Aim: find the biaxial strain in the (0001) plane at which GaAlN2 (P3m1) has a minimum direct gap of 3.03 eV, within 0.01 eV. The runs use PBE+SOC in GPAW. These runs used structures relaxed previously with PBEsol. We can run at -2, -1, 0, +1 and +2 % and at no other settings.

First run at 0 %: 2.95 eV.

Too low so far. A second run at +1 % is needed to see which way to move. Result: 2.87 eV.

Drawing a straight line through the last two points puts the target near -1.0 %. We run the nearest available setting, -1 %, and get 3.00 eV.

Right direction, too short a step. Moving on to -2 % gives 3.02 eV.

Inside the tolerance, so no further runs are needed. Four runs in all.

All runs so far, in the order they were made:

| strain (%) | minimum direct gap (eV) |
|---|---|
| 0 | 2.95 |
| 1 | 2.87 |
| -1 | 3.00 |
| -2 | 3.02 |